Which of the crystals that contain iron meets the transverse speed of sound requirement

Which of 10 crystals that contain iron has a transverse speed of sound of 3.62 km/s, within 0.04 km/s? To answer this, the transverse speed of sound is calculated with PET-OMat-S in UPET 0.3.1 for one candidate after another. From earlier calculations, the volume per atom is already known for each candidate. The values are as follows.

```
candidate          volume per atom (Å³)
InFeMo (I4mm)                     15.99
Mn3Fe2Ni4Pt3 (Pm)                 12.01
Ti2FeNiO6 (R3)                    10.64
SrYFe2O5 (P4/mmm)                 12.86
Fe2Ni2Pt (I4mm)                   12.30
FePd6Sb (P4/mmm)                  15.66
Fe2CoNiB2 (Fmm2)                   8.84
Fe2CoNi (P2/m)                    11.34
LaFeRu2O6 (R3)                    11.87
Mn3Fe3Ge2 (Pmmm)                  11.57
```

Earlier results for crystals that contain iron show that those with a larger volume per atom mostly have a lower transverse speed of sound. This guides the choice of candidates.

We start with Fe2Ni2Pt, which gives 2.74 km/s.

Since the value is too low, the next choice is Fe2CoNiB2, with a smaller volume per atom of 8.84 Å³. The result is 3.82 km/s.

The result is above the target. We therefore move to a crystal with a larger volume per atom, namely Ti2FeNiO6 (10.64 Å³), which gives 3.62 km/s.

That value is close enough to 3.62 km/s, so this crystal is the one sought, found after three runs.